Here we search for an effective electron mass of 0.39 mₑ, within 0.06 mₑ, among 11 crystals of space group Pm. Candidates are calculated one at a time with PBEsol in the unnamed plane-wave code. Earlier calculations give the band gap of each candidate, listed in the table below.

| candidate | band gap (eV) |
|---|---|
| BaCaSn2O6 | 1.14 |
| WMoSn2O10 | 1.19 |
| ZrTi3O8 | 2.95 |
| YMgGaSnN4 | 0.80 |
| La2LuAlO6 | 3.25 |
| Al4Ga2Sb3AsP2 | 0.32 |
| BiSbAsPO8 | 3.29 |
| HfTi2SiO8 | 1.77 |
| SiGe5N8 | 2.47 |
| Mg3CoO4 | 0.60 |
| Y7ScO12 | 2.68 |

Among crystals of space group Pm, earlier results show the effective electron mass mostly rising with the band gap: a larger band gap usually means a larger effective electron mass. This guides the search.

1. We start with La2LuAlO6. Its effective electron mass is 0.56 mₑ.
2. Too high. Next is Y7ScO12, whose band gap is smaller, at 2.68 eV. Its result is 0.72 mₑ.
3. Y7ScO12 does not follow the rule of thumb and moves us away from the target. The band gap is only a rough guide, so we carry on. We need a lower result, which points to a smaller band gap. HfTi2SiO8, with 1.77 eV, gives 1.06 mₑ.
4. This goes against the rule of thumb: HfTi2SiO8 takes us further from the target. Clearly the band gap is not the only factor, and the search goes on. Since we are above the target, we move to a smaller band gap and try Mg3CoO4, with a band gap of 0.60 eV. This gives 0.40 mₑ.

The result is within the tolerance, and this crystal is the one the search was after.